### Searching sheets that contain cobalt for a chosen work function

This search goes through 8 sheets that contain cobalt to find one with a work function of 4.34 eV, within 0.04 eV. The work function is calculated with PBEsol in VASP, one candidate at a time. The table below collects the mean nearest-neighbour distance for all candidates, known from earlier calculations.

```
candidate  mean nearest-neighbour distance (Å)
CoPd5I2                                 2.6768
CoPtBr4                                 2.5034
CoI2                                    2.6079
CoPd5Br2                                2.6438
CoPd5Cl2                                2.5684
CoTe2                                   2.5169
CoBrCl                                  2.4307
NbCoS4                                  2.3053
```

Among sheets that contain cobalt, those with a larger mean nearest-neighbour distance have mostly shown a smaller work function in earlier results. That rule guides the choice here. First on the list is CoBrCl, which gives a work function of 5.85 eV. The value lies above the target. A crystal with a larger mean nearest-neighbour distance is therefore next: CoPd5I2, whose mean nearest-neighbour distance is 2.6768 Å. It gives 4.32 eV. This is the crystal we were looking for, so the search is finished.